### Finding the uniaxial strain along z at which Be (hcp) reached a chosen volume per atom

This search looked for the uniaxial strain along z that gave Be (hcp) a volume per atom of 8.07 Å³, within 0.02 Å³. The volume per atom was calculated with PBEsol, using the unnamed code. Because runs were possible at -3, -2.5, -2, -1.5, -1, -0.5, 0, +0.5, +1, +1.5, +2 and +3 % only, the search was restricted to this set of settings.

The search began at −3 %, with a result of 7.60 Å³. At this point the value was too low. From physics, stretching a crystal usually gives it more volume. Following this, −0.5 % was run next and gave 7.80 Å³. A linear estimate based on the last two runs gave about +2.88 %. The run at the nearest available setting, +3 %, gave 8.07 Å³. The result was within the tolerance, and the search ended here after three runs.